**Adjusting the biaxial strain in the (010) plane to set the band gap of TaNbIn2O8 (P2)**

Using r2SCAN in the unnamed plane-wave code, we look for the biaxial strain in the (010) plane at which the band gap of TaNbIn2O8 (P2) equals 3.877 eV to within 0.010 eV. Keep in mind that calculations can be run only at -1.5, -0.75, 0, +0.75 and +1.5 %, so the answer has to be one of these settings.

A first run at 0 % yields 3.926 eV. The value is above the target. With only one point we cannot tell the direction, so we try -1.5 % next and get 4.011 eV. Following a straight line through the last two runs leads to roughly +0.86 %. The closest available setting, +0.75 %, yields 3.872 eV. Since this is within the tolerance, we stop here.

The table below lists all of the runs described above, in the order in which they were made.

| strain (%) | band gap (eV) |
|---|---|
| 0 | 3.926 |
| -1.5 | 4.011 |
| 0.75 | 3.872 |